This search looks among 13 crystals that contain tin for one with an effective electron mass of 0.725 mₑ, within 0.020 mₑ. Candidates are calculated one by one with vdW-DF-cx in SIESTA.

Earlier calculations report the minimum direct gap for all candidates. The values are collected in the following table.

```
candidate   structure  minimum direct gap (eV)
MgSnN2          I-42d                     1.00
OsSnSe         Pmn2_1                     0.81
BaCaSn2O6        P4mm                     0.81
SnSiO4           Cmmm                     1.53
Li2WSnO6           R3                     2.69
CaSn3O4            Cm                     1.13
ZrSnPb2O6        I4mm                     2.61
GeSnO4         Pmn2_1                     0.34
ZnSnO3           Amm2                     0.51
ZnCdSnO4         Pmma                     0.42
ZnSnSeS           R3m                     1.06
TiSn3O8         I-42m                     1.54
MgCdGeSnO6         R3                     1.27
```

Among crystals that contain tin, a larger minimum direct gap mostly goes with a larger effective electron mass. This follows from earlier results and guides the search.

First, ZrSnPb2O6 is calculated. The result is 0.317 mₑ. Since the value is too low, we move to a larger minimum direct gap. The candidate is Li2WSnO6 (2.69 eV), which gives 0.731 mₑ. The result is close enough to the target of 0.725 mₑ. This crystal is the answer, found after two runs.